The task is to find the biaxial strain in the (0001) plane at which Sn4TeS7 (P3m1) has a volume per atom of 25.156 Å³, within 0.060 Å³. I use rVV10 calculations in the unnamed plane-wave code for it. I can run the calculations at -1.5, 0, +1.5 and +3 % and at no other settings.

Starting at 0 %, I get a value of 24.999 Å³. At this point the result is too low, and stretching a crystal usually gives it more volume. That points to +3 %, and the run there gives 25.514 Å³. From the last two runs, a linear estimate gives about +0.9 %. The nearest available setting is +1.5 %, and there I get 25.288 Å³. Although 25.156 Å³ falls between the results for the neighbouring settings 0 % and +1.5 %, neither of them comes within the tolerance, so the search ends without a match. Of the two, +1.5 % comes closest with 25.288 Å³, and interpolating linearly between them puts the target near +0.8 %.

For reference, this table collects every run from the text above, in the order in which I ran them.

```
strain (%),volume per atom (Å³)
0,24.999
3,25.514
1.5,25.288
```